### A target longitudinal speed of sound among crystals of space group C2/m

We search 11 crystals of space group C2/m for one with a longitudinal speed of sound of 7.7 km/s, within 0.1 km/s. One candidate at a time is calculated with MACE-MPA-0 in MACE 0.3.16. Below, the candidates are listed together with their mean atomic mass, which is known beforehand.

```
candidate   mean atomic mass (u)
GaInAu2O4                   80.3
FeNiRu2                     79.2
Mg4ZrSiO8                   24.6
HfCdCu2O4                   60.2
Li4ZnGeO4                   23.0
Mg2CdHg3O6                  71.6
Hf4VCr2N7                   69.1
LaY5Nb2O14                  45.1
Ca2TaBiO6                   56.6
ScInSi2O7                   29.8
Fe4NiPd2Pt                  86.2
```

The choice is guided by earlier results for crystals of space group C2/m. In these, the crystals with a higher mean atomic mass mostly have a lower longitudinal speed of sound.

Candidate 1 is Mg4ZrSiO8, with a calculated longitudinal speed of sound of 8.1 km/s. The value exceeds the target, so a crystal with a higher mean atomic mass comes next. For ScInSi2O7, with 29.8 u, the result is 7.7 km/s. This result is within the tolerance, so this is the crystal being sought.